Finding the biaxial strain in the (0001) plane that gives Al6AsP5 (P3m1) a chosen band gap

The question was at which biaxial strain in the (0001) plane the band gap of Al6AsP5 (P3m1) reached 1.083 eV, within 0.010 eV. We answered it with LDA calculations in CP2K 2026.2. Runs were possible only at -1, 0, +1 and +2 %.

The first run was at +1 %. It gave 1.280 eV. That was too high. One run did not show which way to go, so we tried 0 %. It gave 1.193 eV. A linear estimate put the target at about -1.3 %. The next run used -1 %, the nearest setting. Result: 1.084 eV. The result was close enough to the target of 1.083 eV. The search ended after three runs.